We calculate the bulk modulus of 12 crystals of four elements with PET-OMat-S in UPET, one candidate at a time, until one comes within 9.0 GPa of 161.3 GPa. Here is the mean nearest-neighbour distance for each candidate, as found in earlier calculations.

| candidate | structure | mean nearest-neighbour distance (Å) |
|---|---|---|
| Mg3TeSeS | Imm2 | 2.5858 |
| Al4Co2AgRu | I4/mmm | 2.5001 |
| Cd5TeSeS3 | R3m | 2.6150 |
| ZnCd9Hg2S12 | Cm | 2.5266 |
| Hf2RuWN4 | Pmmm | 2.2062 |
| ZnCo4NiS8 | F-43m | 2.2451 |
| TiVPb2O6 | P4/mmm | 2.1283 |
| Ga6As3P2N | P31m | 2.2452 |
| CdSn2Te2Se | P2_1/m | 3.0253 |
| Ti3Co2Pt2Si | Pm | 2.4094 |
| HfMo2CN2 | P3m1 | 2.1755 |
| Al2FeRuO6 | R3 | 1.9174 |

Earlier results for crystals of four elements show that those with a larger mean nearest-neighbour distance mostly have a lower bulk modulus. This guides which candidate to try next.

We start with Ga6As3P2N, which gives 73.8 GPa.

That is too low, so we move to a crystal with a smaller mean nearest-neighbour distance: Al2FeRuO6, at 1.9174 Å. It gives 179.8 GPa.

The result is above the target. Next is TiVPb2O6, whose mean nearest-neighbour distance is larger at 2.1283 Å, and it comes out at 164.8 GPa.

That matches 161.3 GPa within the tolerance, so this crystal is the one, found after three runs.